We need the biaxial strain in the (111) plane that brings the strain normal to the plane of AlSb (zinc blende) to 0.534 %, within 0.100 %. Runs are made with PBEsol+SOC in VASP. Runs are possible at -2, -1, +1 and +2 % only.

Run 1 at +1 % gives -0.563 %.

Current result: too low. From physics, a crystal that is stretched in a plane usually gets thinner across it. So the search moves to -2 %. Result: 1.182 %.

The last two points, joined by a straight line, hit the target near -0.9 %. Next run: -1 %. Result: 0.581 %.

The target was 0.534 %. This result is within the tolerance, so the search stops.

The runs above are summarized in the table below, oldest first.

| strain (%) | normal strain (%) |
|---|---|
| 1 | -0.563 |
| -2 | 1.182 |
| -1 | 0.581 |